Adjusting isotropic strain to reach a set volume per atom in MgO (rock salt)

The question was which isotropic strain gave MgO (rock salt) a volume per atom of 9.16 Å³, within 0.05 Å³. It was answered with calculations using PBE in the unnamed code. Only the settings -3, -2, -1.5, -1, -0.5, 0, +1, +2, +2.5 and +3 % were available for the runs.

A first calculation was made at 0 %. The result was 9.62 Å³. The run left the value too high. As a stretched lattice has more volume per atom, the setting was moved to -1.5 %, and the result was 9.19 Å³. This met the target: at -1.5 % the value was 9.19 Å³, after two runs in total.